At what biaxial strain in the (001) plane does the band gap of TiO2 (I4_1/amd) come to 1.90 eV, within 0.03 eV? This is answered by calculations with PBE, carried out in the unnamed code. Calculations exist at -3, -1.5, 0, +1.5 and +3 %. Settings in between were not run.

A first run is made at 0 %. It gives 2.13 eV. Too high so far. A second point is needed to find the direction, and the run at +1.5 % gives 2.00 eV.

A linear estimate from the last two runs gives about +2.7 %. The next run is therefore at +3 %, the nearest available setting, and the result is 1.90 eV. This is within the tolerance, and the search ends after three runs.